The question considered here is at which pressure the transverse speed of sound of La2O3 (P-3m1) reaches 2.691 km/s, to within 0.010 km/s. It is answered by calculations with PBEsol in Quantum ESPRESSO 7.5. The available settings are restricted to 0, 2, 4, 6 and 8 GPa, and no intermediate values can be computed.

Starting at 0 GPa, one obtains 2.547 km/s.

A value that is too low at the extreme setting used first confines the search to one side. Accordingly, the next run is made at 2 GPa and gives 2.624 km/s.

On a linear estimate from the preceding two runs, the target should be met near 3.7 GPa. The next run is at 4 GPa, the nearest setting available, and gives 2.685 km/s.

This result agrees with the target of 2.691 km/s within the tolerance, and the search ends after three runs.